At which biaxial strain in the (010) plane does the density of Ge4Sn (R3m) reach 5.392 g/cm³, within 0.010 g/cm³? We answer this with MACE-MPA-0 calculations in MACE. The workflow accepts only -1.2, 0, +1.2 and +2.4 % as settings, so the answer has to come from this list.

The first run, at +2.4 %, gives 5.147 g/cm³. The current value is too low. Physics tells us that stretching a crystal usually lowers its density. On that basis we pick 0 % next and get 5.308 g/cm³. From the last two runs, a linear estimate gives about −1.3 %. The nearest setting we can use is −1.2 %, and it gives 5.385 g/cm³. This meets the target of 5.392 g/cm³ within the tolerance, which ends the search after three runs.